This section describes a search among 11 crystals of two elements for a volume per atom of 14.2 Å³, with a tolerance of 0.7 Å³. Calculations are performed with revPBE in VASP 6.6.1, one candidate at a time. The following table gives the known mean atomic mass of every candidate.

| candidate | structure | mean atomic mass (u) |
|---|---|---|
| PtTe2 | CdI2 type | 150 |
| GdIn3 | Cu3Au type | 125 |
| CdO | rock salt | 64 |
| NiO | rock salt | 37 |
| BaTe | rock salt | 132 |
| NbRh | P4/mmm | 98 |
| Ta3Cu | I4/mmm | 152 |
| SiC | zinc blende | 20 |
| WC | Cmmm | 98 |
| TiAl3 | I4/mmm | 32 |
| CuPt | P4/nmm | 129 |

Among crystals of two elements, earlier results show that the volume per atom is mostly larger where the mean atomic mass is higher. The candidates are chosen with this in mind. The search starts with SiC, which gives 10.6 Å³. This result is below the target, so a crystal with a higher mean atomic mass is taken next: NiO, whose mean atomic mass is 37 u. It gives 9.6 Å³. The result for NiO moved away from the target, contrary to the rule of thumb, which shows that the mean atomic mass is not the only factor. The search is continued. A higher mean atomic mass is sought in the next candidate because the last result lies below the target. This leads to CdO, with 64 u, which gives 14.0 Å³. With this result inside the tolerance, the crystal is identified as the one sought, after three runs.